I looked for the biaxial strain in the (001) plane that gives PbSe (rock salt) an in-plane stress of 0.9 GPa, allowing 0.2 GPa either way. The calculations use PET-OMat-S in UPET. The available runs cover -1.6, -0.8, +0.8 and +1.6 % and nothing in between.

At +1.6 % the result is 1.7 GPa.

With the value too high, I used what is known from physics: more stretching needs more tensile stress. That pointed me to −0.8 %, and the run gave −1.0 GPa.

A linear estimate gives about +0.89 %. The nearest available setting is +0.8 %, and there the value is 0.9 GPa.

That is within the tolerance, so I ended the search here after three runs.